We are looking among 9 crystals of four elements for one with an effective hole mass of 6.90 mₑ, give or take 0.05 mₑ. Each candidate is calculated separately with rev-vdW-DF2 in VASP. Here is the minimum direct gap of each candidate, as found in earlier calculations.

```
candidate   structure  minimum direct gap (eV)
MgTi2GeO6          R3                    2.001
GeBi2Sb2I2       R-3m                    0.303
W3MoTeSe7        P3m1                    0.991
W2Mo2Se7S        P3m1                    0.766
Mo2TeSe2S        P3m1                    0.752
AgCNO          P2_1/m                    3.231
WMoSeS3            Pm                    1.542
TaAlPb2O6      P4/mmm                    1.499
Ga3InSe3S        P3m1                    0.464
```

In earlier results for crystals of four elements, the effective hole mass was mostly larger where the minimum direct gap was larger. This tells us which candidate to try next.

The first candidate is TaAlPb2O6, and its effective hole mass comes out as 0.49 mₑ. That is too low, so the next pick has a larger minimum direct gap: MgTi2GeO6, at 2.001 eV. It gives 6.91 mₑ. That matches the target 6.90 mₑ within the tolerance, so this is the crystal we wanted.